The shear strain between [001] and [110] that brings MgCu (CsCl type) to the wanted mean nearest-neighbour distance

The task is to find the shear strain between [001] and [110] at which MgCu (CsCl type) has a mean nearest-neighbour distance of 2.6860 Å, within 0.0010 Å. I use PBEsol calculations in GPAW for it. I can run the calculations at 0, +0.75, +1.5 and +2.25 % and at no other settings.

At 0 %, the first run comes out at 2.6949 Å.

The first run was made at an extreme of the available settings, and the value obtained was too high. Only the settings on one side therefore remain, and +1.5 % is taken next. It gives 2.6759 Å.

The linear estimate from the last two runs puts the target at about +0.70 %. At +0.75 %, the closest setting I can use, the value is 2.6854 Å.

It falls within the tolerance, which ends the search after three runs.

Here are all of those runs in one table, in the order I made them.

```
strain (%)  mean nearest-neighbour distance (Å)
0                                        2.6949
1.5                                      2.6759
0.75                                     2.6854
```